## Determination of the strain along [010] under uniaxial stress that sets the volume per atom of Sn2SeS3 (Pmc2_1)

For Sn2SeS3 (Pmc2_1), the strain along [010] under uniaxial stress is varied until the volume per atom equals 23.56 Å³ within 0.02 Å³. Each run uses PBE+D3(BJ) in VASP. Runs are possible only at the following settings: -2, -1, 0, +1 and +2 %.

The first run, at 0 %, gives 23.44 Å³. So far the result is too low. It is known that stretching a crystal usually gives it more volume. The next setting is therefore +2 %, and it yields 23.66 Å³. A straight line through the two latest results gives about +1.1 %. The nearest setting that can be used is +1 %. It gives 23.55 Å³. That lies within the tolerance, so no further run is needed. Total: three runs.